## Search for a target bulk modulus among crystals of space group Cm that contain phosphorus

Aim: find which of 11 crystals of space group Cm that contain phosphorus reaches a bulk modulus of 64.2 GPa, give or take 2.0 GPa. Method PET-MAD-S 1.6+D3(BJ), program UPET, one crystal at a time.

Table of formation energy for the candidates, taken from earlier calculations:

| candidate | formation energy (eV/atom) |
|---|---|
| AlGa3P2N2 | -0.52 |
| AsP5 | 0.04 |
| GaIn5Sb4P2 | -0.22 |
| SnPI | -0.09 |
| AlB5PN5 | -1.03 |
| InB5PN5 | -0.95 |
| In3AsP2 | -0.35 |
| In4SbAs2P | -0.30 |
| Al3SbAsP | -0.47 |
| GaB5PN5 | -1.00 |
| Cd2SbPS6 | -0.48 |

My choice follows earlier results for crystals of space group Cm that contain phosphorus, in which a higher formation energy mostly came with a lower bulk modulus.

1. The first crystal I calculate is AsP5, with a bulk modulus of 24.3 GPa.
2. Too low. I switch to a lower formation energy, choosing Al3SbAsP at -0.47 eV/atom: 66.0 GPa.

This crystal meets the target of 64.2 GPa, and the search is over.